## Which strain along [0001] under uniaxial stress brings the band gap of ScAlInN3 (P3m1) to its target value

The question for this part of the work was at what strain along [0001] under uniaxial stress the band gap of ScAlInN3 (P3m1) comes to 1.103 eV, within 0.010 eV. We answered it with LDA calculations in SIESTA. The structures used here were relaxed beforehand with r2SCAN. Our runs are restricted to -2.4, -1.2, 0, +1.2 and +2.4 %, which means any answer must come from among these points.

We began at 0 % and obtained 1.126 eV. That was higher than wanted, but one run could not show which way to go, so we probed at +2.4 % as well and found 1.006 eV. The results at 0 % and +2.4 % lie on either side of the target, so we continued at +1.2 %, between them, obtaining 1.072 eV. With the neighbouring settings 0 % and +1.2 % bracketing the target of 1.103 eV but neither result within the tolerance, the search concluded without success. Of the two, 0 % came nearest, at 1.126 eV. Linear interpolation between them gives an estimate of about +0.5 %.